Finding the pressure that sets the minimum direct gap of Ga3AlAs4 (Amm2)

Goal: find the pressure that gives Ga3AlAs4 (Amm2) a minimum direct gap of 1.66 eV, to within 0.04 eV. Each run is an HSE03 calculation in VASP 6.6.1. The relaxed structures come from PBE. Calculations exist for 0, 2, 4, 6 and 8 GPa and for no other settings.

We start at 0 GPa. The result is 1.08 eV.

The first run used an end setting and gave a value that was too low. Only settings on one side remain. The next is 4 GPa, which gives 1.49 eV.

The linear estimate is about 5.7 GPa. We use 6 GPa, the nearest setting, and obtain 1.66 eV.

That is close enough to 1.66 eV. The search stops after three runs.